Screening crystals of space group P-3m1 for a target maximum zone-centre phonon frequency without LO shift

Among 11 crystals of space group P-3m1, one with a maximum zone-centre phonon frequency without LO shift of 284 cm⁻¹, within 30 cm⁻¹, is sought. The maximum zone-centre phonon frequency without LO shift is obtained with PBEsol in Quantum ESPRESSO, one candidate per run. For each candidate, the volume per atom from earlier calculations is given below.

```json
[
  {"candidate": "K3NaCr2O8", "volume per atom (Å³)": 15.61},
  {"candidate": "CsKBr2", "volume per atom (Å³)": 40.25},
  {"candidate": "IrRu", "volume per atom (Å³)": 13.68},
  {"candidate": "MgBe2N2", "volume per atom (Å³)": 7.58},
  {"candidate": "SrMg2As2", "volume per atom (Å³)": 24.58},
  {"candidate": "MgBe2As2", "volume per atom (Å³)": 15.72},
  {"candidate": "CaAl2C2", "volume per atom (Å³)": 12.82},
  {"candidate": "NaLi2H3", "volume per atom (Å³)": 9.82},
  {"candidate": "Sr2CaTe3", "volume per atom (Å³)": 34.34},
  {"candidate": "Rb2PtC2", "volume per atom (Å³)": 25.65},
  {"candidate": "MgBe2P2", "volume per atom (Å³)": 14.05}
]
```

The candidates are crystals of space group P-3m1. For such crystals of space group P-3m1, earlier results link a larger volume per atom with a lower maximum zone-centre phonon frequency without LO shift in most cases. The choice relies on this link.

1. For the first candidate, MgBe2N2, the maximum zone-centre phonon frequency without LO shift comes out as 793 cm⁻¹.
2. The result is too high, so the next candidate has a larger volume per atom: MgBe2As2, at 15.72 Å³. It gives 480 cm⁻¹.
3. On a linear estimate, the target corresponds to a volume per atom of about 20.82 Å³. Among the candidates not yet tried, SrMg2As2 is closest with 24.58 Å³. Its result is 269 cm⁻¹.

SrMg2As2 meets the target with 269 cm⁻¹, after three runs in total.